**Finding a target ionisation energy within films with (010) faces**

Which of 16 films with (010) faces has an ionisation energy of 7.3 eV, within 0.1 eV? I calculate the ionisation energy with r2SCAN+rVV10 in the unnamed plane-wave code, one candidate at a time.

The table gives the band gap of each candidate, taken from earlier calculations.

| candidate | crystal structure | film | band gap (eV) |
|---|---|---|---|
| NbAlO4(010) | Pbcn | 5.6 Å | 4.3 |
| Sr2FeO3(010) | Immm | 7.6 Å | 0.4 |
| HfSnO4(010) | Cmmm | 6.9 Å | 3.3 |
| ScAl2InO6(010) | P2_1/c | 10.3 Å | 2.6 |
| TaInO4(010) | P2/c | 11.6 Å | 3.7 |
| SrW2O6(010) | C2/m | 8.8 Å | 1.9 |
| LaTaO4(010) | P2/c | 17.0 Å | 4.4 |
| MgZnO2(010) | Pmc2_1 | 5.6 Å | 2.4 |
| PdS2(010) | Pbca | 5.6 Å | 0.7 |
| HgP4(010) | P2_1/c | 13.0 Å | 0.7 |
| Nb2O5(010) | Pmmn | 19.3 Å | 1.6 |
| Sn3PbO8(010) | Cmmm | 10.4 Å | 0.6 |
| TaGaO4(010) | P2/c | 11.2 Å | 3.7 |
| ZrTi3O8(010) | Cmmm | 10.0 Å | 1.9 |
| Mg2ZnHgO4(010) | Amm2 | 12.0 Å | 0.8 |
| NbVO5(010) | Cm | 3.7 Å | 2.6 |

Among films with (010) faces, those with a larger band gap have mostly shown a higher ionisation energy in earlier results. I relied on this when selecting candidates.

Starting with ScAl2InO6(010), I obtain an ionisation energy of 6.3 eV. That is too low, so I take a crystal with a larger band gap next: TaInO4(010), with 3.7 eV. It gives 7.3 eV. It matches the target of 7.3 eV, so the search ends with this crystal.